To find a gap between filled and empty levels of 4.897 eV within 0.200 eV among 10 point defects in crystals that contain sodium, candidates are calculated one at a time with PBEsol in Quantum ESPRESSO 7.5.

Previously calculated distances to the site's neighbours of the candidates are given in the table below.

| candidate | crystal structure | defect | mean distance to neighbours (Å) |
|---|---|---|---|
| NaNO3 | R-3c | 12.5% Ge | 1.70 |
| NaAgCl2 | P4/mmm | Se-doped, cell of 32 atoms | 2.67 |
| NaAlH2CO5 | Imma | P-doped, cell of 40 atoms | 1.74 |
| BaNaSrClO6 | F-43m | Ca-doped, cell of 40 atoms | 2.24 |
| NaO | P-62m | N-doped, cell of 36 atoms | 1.41 |
| Cs2NaLaCl6 | Fm-3m | K-doped, cell of 40 atoms | 2.83 |
| NaF | rock salt | K-doped, cell of 32 atoms | 2.48 |
| NaCl | rock salt | Br-doped, cell of 54 atoms | 2.88 |
| Na2Ta4O11 | R-3c | Li-doped, cell of 34 atoms | 2.54 |
| Na2TaO3 | C2/m | Cd-doped, cell of 36 atoms | 2.47 |

Among point defects in crystals that contain sodium, a larger distance to the site's neighbours has mostly gone with a larger gap between filled and empty levels in earlier results. The choice is guided by this.

The search begins with P-doped NaAlH2CO5, with a gap between filled and empty levels of 0.572 eV.

This is too low, so a crystal with a larger distance to the site's neighbours follows: Se-doped NaAgCl2 (2.67 Å), which gives 0.000 eV.

Contrary to the rule of thumb, the result moved away from the target with Se-doped NaAgCl2. Factors other than the distance to the site's neighbours play a role, and we go on. Being too low, the result calls for a larger distance to the site's neighbours. Br-doped NaCl, with 2.88 Å, gives 4.845 eV.

This is the crystal sought, and the search ends.